## Finding a crystal with a given formation energy among crystals of space group I4/mmm

Among 10 crystals of space group I4/mmm, I searched for one whose formation energy is -1.807 eV/atom to within 0.090 eV/atom. Each candidate was calculated separately with MACE-MPA-0 in MACE 0.3.16.

The table below gives the mean nearest-neighbour distance of each candidate, taken from earlier calculations.

| candidate | mean nearest-neighbour distance (Å) |
|---|---|
| ZnPb2Te3 | 2.908 |
| Co4PdSi10 | 2.328 |
| Zr3Hf2N5 | 2.265 |
| BaCu2S2 | 2.592 |
| Cs2HgO2 | 2.365 |
| Mg2SiO4 | 1.824 |
| Mg3Zr2O7 | 2.076 |
| V7Mn | 2.550 |
| Hf2MoSi6 | 2.619 |
| ZrAgGe | 2.771 |

To choose among the candidates, I rely on earlier results for crystals of space group I4/mmm, which show that those with a larger mean nearest-neighbour distance mostly have a higher formation energy.

My first calculation was for ZrAgGe. It gave -0.471 eV/atom.

Since the value exceeds the target, I took Co4PdSi10, whose mean nearest-neighbour distance is smaller at 2.328 Å. The result was -0.433 eV/atom.

Against the rule of thumb, Co4PdSi10 moved away from the target. Since the mean nearest-neighbour distance does not decide everything, I carried on. To bring the value down, I picked Mg2SiO4, with a smaller mean nearest-neighbour distance (1.824 Å), and got -2.589 eV/atom.

Linear estimate: mean nearest-neighbour distance of about 2.007 Å. Nearest remaining candidate: Mg3Zr2O7, 2.076 Å. Result: -2.611 eV/atom.

For Mg3Zr2O7 the value moved the wrong way, so the mean nearest-neighbour distance is only a rough guide. The search continued. To bring the value up, I picked Zr3Hf2N5, with a larger mean nearest-neighbour distance (2.265 Å), and got -1.773 eV/atom.

The calculation for Zr3Hf2N5 gave -1.773 eV/atom, which meets the target of -1.807 eV/atom. The search took five runs.